Here I looked for the share of Te replaced by S that gives BeTe (zinc blende) a transverse speed of sound of 4.0 km/s, allowing a deviation of 0.1 km/s. All runs used PET-OMAD-S in UPET 0.3.1. Keep in mind that we can only run the calculations at 0, 25, 50, 75 and 100 %, so the answer has to be one of those settings.

I started at 0 %, which gives 2.7 km/s. Starting at an extreme setting has a useful consequence here: the value was too low, so every remaining candidate lies on the same side. The next run used 25 % and returned 3.0 km/s.

The value moved toward the target, though not far enough. Going further, to 50 %, gives 3.5 km/s. From the last two runs, a linear estimate gives about 75 %. Taking the nearest available setting, 75 %, the result is 4.0 km/s. This result is within the tolerance, which ends the search.